We search 10 crystals that contain germanium for one with an effective electron mass of 0.230 mₑ, within 0.009 mₑ, and calculate each candidate in turn with PBE in GPAW.

For each candidate, we already know the band gap from previous calculations. The table collects these values.

```
candidate             band gap (eV)
SiGe2SnO8 (C2/c)                1.5
Na2In2GeS6 (Cc)                 2.2
GeSnTeSe (R3m)                  0.4
Sr2ZrGeO6 (Fm-3m)               4.1
SiGeSN2 (Cm)                    2.9
Ge6Sn3Te3Se2S4 (Cm)             0.4
BaSr2MgGe2O8 (P-3m1)            3.8
Zr2GeSnO8 (I-42m)               2.3
Si2GeSnO8 (Cmmm)                2.2
In2GeSnO7 (Cm)                  1.5
```

For crystals that contain germanium, earlier results link a larger band gap to a larger effective electron mass in most cases, and we pick candidates accordingly.

First comes Na2In2GeS6, with a result of 0.294 mₑ.

Too high, so we pick SiGe2SnO8, with a smaller band gap of 1.5 eV, and get 0.235 mₑ.

This is the crystal we look for, and no further candidates are needed.